The search varies the pressure until the minimum direct gap of Na2YAuCl6 (Fm-3m) matches 3.67 eV within 0.01 eV, using HSE06 in Quantum ESPRESSO 7.5. The calculations use crystal structures relaxed beforehand with another method, PBE. Only the settings 0, 2, 4 and 6 GPa are available for this search.

At 0 GPa, the first calculation gives 3.72 eV. The first result, from a setting at the end of the range, lies above the target. The remaining settings all lie on one side, and the search picks 4 GPa from them. This run returns 3.62 eV. By a linear estimate from the last two runs, the target lies at about 2.0 GPa. At the nearest setting, 2 GPa, the result is 3.67 eV. This result is close enough to 3.67 eV, and the search ends after three runs.